Target for this series: a band gap of 1.59 eV for Al2AsP (P3m1), within 0.01 eV, by adjusting the biaxial strain in the (0001) plane. Calculations are done with LDA in GPAW. It should be recorded that runs were possible at 0, +1.2, +2.4 and +3.6 % and at no other settings.

Starting at +1.2 %, the calculation yielded 1.56 eV.
As the value is too low and the direction is not yet known, a second point was calculated at +3.6 %. The result was 1.20 eV.
That step increased the distance to the target. The search was therefore continued on the other side, at 0 %, giving 1.58 eV.
The result agrees with the target of 1.59 eV within the tolerance, so no further runs are needed. The search took three runs.